Locating a chosen band gap within crystals of space group C2/m

I looked for a crystal among 11 crystals of space group C2/m with a band gap of 3.2 eV, within 0.2 eV, calculating the band gap for one candidate at a time with r2SCAN in the unnamed code. The mean atomic mass of each candidate is already known and is listed in the following table.

<table>
<tr><th>candidate</th><th>mean atomic mass (u)</th></tr>
<tr><td>TiO2</td><td>26.6</td></tr>
<tr><td>CrBr2</td><td>70.6</td></tr>
<tr><td>AgO2</td><td>46.6</td></tr>
<tr><td>TaBr5</td><td>96.7</td></tr>
<tr><td>Li2MnO3</td><td>19.5</td></tr>
<tr><td>Zn</td><td>65.4</td></tr>
<tr><td>BiBr3</td><td>112.2</td></tr>
<tr><td>TaF5</td><td>46.0</td></tr>
<tr><td>AlCl3</td><td>33.3</td></tr>
<tr><td>Pb</td><td>207.2</td></tr>
<tr><td>Hg</td><td>200.6</td></tr>
</table>

For crystals of space group C2/m, earlier calculations show that the band gap mostly falls as the mean atomic mass rises: a higher mean atomic mass usually comes with a smaller band gap. This guided my choice.

Starting with Pb, I obtain 0.0 eV.

To raise the result, I turned to BiBr3, which has a lower mean atomic mass of 112.2 u. Its result is 3.2 eV.

The search therefore ends here, with this crystal as the one sought.